Aim: to find the strain along [110] under uniaxial stress at which the volume per atom of TiZn3 (Cu3Au type) reaches 14.337 Å³, within 0.005 Å³. Method: PBEsol calculations in GPAW. Only the settings -1, 0, +1 and +2 % are available for the calculations.

Run 1, at 0 %, gives 14.312 Å³.
At this stage the result is too low, and stretching a crystal usually gives it more volume. Setting +2 % is therefore run next. It gives 14.372 Å³.
The last two runs, joined by a straight line, place the target at about +0.8 %. At +1 %, the nearest setting available, the result is 14.338 Å³.
This meets the target of 14.337 Å³ within the tolerance, and the search stops here.